Progress on finding the strain along [111] under uniaxial stress that gives CsRbCd2F6 (Fm-3m) the wanted transverse strain

Our aim was to locate the strain along [111] under uniaxial stress at which CsRbCd2F6 (Fm-3m) has a transverse strain of −0.3 %, allowing a deviation of 0.1 %, and we did this through a series of PBE calculations in VASP 6.6.1. Only the settings -2, -1, +1 and +2 % were available for runs, and no values between them have been computed.

The search opened with a run at −2 %, which gave 0.7 %. Since a crystal that is stretched in one direction usually shrinks across it, and the value found so far was too high, the search shifted to −1 %, where the result was 0.3 %. A straight line through the last two runs reaches the target at about +0.5 %. The nearest available setting is +1 %, and the run there gave −0.3 %. This lies within the tolerance, so the search ended here after three runs.